# Searching crystals of the Cu3Au type for a wanted Fermi velocity

We looked for a crystal among 9 crystals of the Cu3Au type whose Fermi velocity is 5.429 ×10⁵ m/s, within 0.300 ×10⁵ m/s, calculating one candidate at a time using r2SCAN+rVV10 in the unnamed plane-wave code. The table lists the mean nearest-neighbour distance of the candidates, as obtained in earlier calculations.

```json
[
  {"candidate": "LuMg3", "mean nearest-neighbour distance (Å)": 3.24},
  {"candidate": "Mg3Al", "mean nearest-neighbour distance (Å)": 3.08},
  {"candidate": "Al3Pt", "mean nearest-neighbour distance (Å)": 2.75},
  {"candidate": "Co3Pt", "mean nearest-neighbour distance (Å)": 2.57},
  {"candidate": "NbIr3", "mean nearest-neighbour distance (Å)": 2.75},
  {"candidate": "Mg3Cd", "mean nearest-neighbour distance (Å)": 3.11},
  {"candidate": "PdRu3", "mean nearest-neighbour distance (Å)": 2.68},
  {"candidate": "Fe3Pd", "mean nearest-neighbour distance (Å)": 2.63},
  {"candidate": "FeNi3", "mean nearest-neighbour distance (Å)": 2.48}
]
```

For crystals of the Cu3Au type, previous calculations suggest a simple rule: where the mean nearest-neighbour distance is larger, the Fermi velocity is mostly higher. The next candidate is picked accordingly.

A first calculation for NbIr3 yields a Fermi velocity of 6.593 ×10⁵ m/s. Since the value is too high, the next candidate should have a smaller mean nearest-neighbour distance. That is Fe3Pd, at 2.63 Å, and it yields 3.235 ×10⁵ m/s. A straight-line estimate through the last two results lands at a mean nearest-neighbour distance of about 2.71 Å. Since PdRu3, at 2.68 Å, is closest among the rest, it was run next and gave 5.377 ×10⁵ m/s. The search is finished: this is the crystal that was sought, found after three runs.